At which biaxial strain in the (10-10) plane would the density of Si3N4 (P6_3/m) come to 3.26 g/cm³, within 0.01 g/cm³? This was determined by SevenNet-0+D3(BJ) calculations in SevenNet 0.13.0. Only the settings -2, -1, 0, +1 and +2 % were available for the runs.

At +1 %, the first run gave 3.14 g/cm³.

Because stretching a crystal usually lowers its density, a result that was too low indicated which side to search next. The workflow ran -1 % and obtained 3.22 g/cm³.

A straight line through the last two runs reached the target at about -2.0 %. The nearest setting available was -2 %, which gave 3.26 g/cm³.

This value was accepted as within the tolerance, which ended the search.